We look among 11 crystals that contain selenium for a band gap of 3.809 eV, within 0.080 eV. The band gap is computed for a single candidate at a time, using PBE0@PBE in GPAW 26.7.0. A separate method, PBEsol, was used earlier to relax the crystal structures.

Here are the candidates with their mean atomic mass, which is already known.

| candidate | mean atomic mass (u) |
|---|---|
| Zn2TeSe (R3m) | 84.3 |
| Ba2SrSeO6 (R-3) | 53.7 |
| Mg6Te5Se (P-3m1) | 71.9 |
| MgPb2Se2S (Immm) | 104.8 |
| YAlSe3 (R32) | 70.6 |
| ZnCdSe2 (P-4m2) | 83.9 |
| Ca4Te3Se (Pm-3m) | 77.8 |
| MgSe (rock salt) | 51.6 |
| Sb4SeS5 (P2_1/m) | 72.6 |
| Y2CdSe4 (spinel) | 86.6 |
| Mg3Zn3Se2S4 (Cm) | 46.3 |

Earlier results give a useful hint, at least for crystals that contain selenium. The mean atomic masses and band gaps mostly move in opposite directions. So a candidate with a higher mean atomic mass likely has a smaller band gap. ZnCdSe2 comes first. It gives 2.459 eV. That falls short. Next is Ba2SrSeO6, whose mean atomic mass is lower at 53.7 u. The calculation yields 5.321 eV. A straight line through the last two results puts the target at a mean atomic mass of about 69.7 u. Of the crystals left, YAlSe3 comes closest, at 70.6 u. It gives 2.671 eV. The search has not found the crystal it was after. Its mean atomic mass should be between 53.7 u and 70.6 u, judging by the results so far and by the rule that steered the search. None of the candidates not yet tried lies there. The nearest result was for YAlSe3, at 2.671 eV.